This section seeks the share of Pb replaced by Sb at which BaMg2Pb2 (P4/nmm) attains a lattice parameter a of 4.99 Å, to within 0.02 Å, using PBEsol as implemented in VASP 6.6.1. Calculations are available only at 0, 25, 50, 75 and 100 %, so the answer can be given only in terms of these settings.

At 100 %, the initial run produces 5.28 Å.

The opening run used a setting at the limit of the range, and its value turned out to be too high. This left only one side of the range open, so the search moved on to 75 %, where the value was 5.19 Å.

The last two runs, joined by a straight line, suggest that the target lies at about 19 %. The next run therefore uses 25 %, the nearest setting available, and gives 4.98 Å.

This falls within the tolerance around the target of 4.99 Å, so the search closes after three runs.